# Crystals that contain gallium screened by effective electron mass

Calculations with r2SCAN+rVV10 in VASP were made for one candidate after another, to find among 13 crystals that contain gallium one with an effective electron mass of 0.99 mₑ within 0.03 mₑ.

The band gap of each candidate was known from earlier calculations and is listed in the table below.

```
candidate    structure  band gap (eV)
GaBN2             C2/m            2.8
Ga2CS              R3m            1.1
Ga2Ge2O5         P-3m1            0.7
GaB2N3            Cmcm            2.9
Ga2InBN4          P3m1            1.4
GaBN2             Pmma            2.6
AlGaO3            Pnma            3.6
Ga6AsN5            R32            0.3
GaB5N6           P-62m            4.0
Al2GaP2N          P3m1            0.5
YScGaN3           Imm2            1.3
GaAs       zinc blende            1.0
GaBN2             Amm2            3.2
```

For crystals that contain gallium, earlier results showed that the effective electron mass was mostly larger where the band gap was larger. The search made use of this. First, Ga2Ge2O5 was calculated, giving 0.85 mₑ. Since the value was below the target, the search moved to a larger band gap with YScGaN3, at 1.3 eV, which gave 0.38 mₑ. With YScGaN3, the result went the wrong way despite the rule of thumb, which showed that the band gap alone did not settle the matter. The search was continued. A result that low called for a larger band gap. The next candidate, GaB5N6, with a band gap of 4.0 eV, gave 0.98 mₑ. This crystal met the tolerance, and the search stopped after three runs.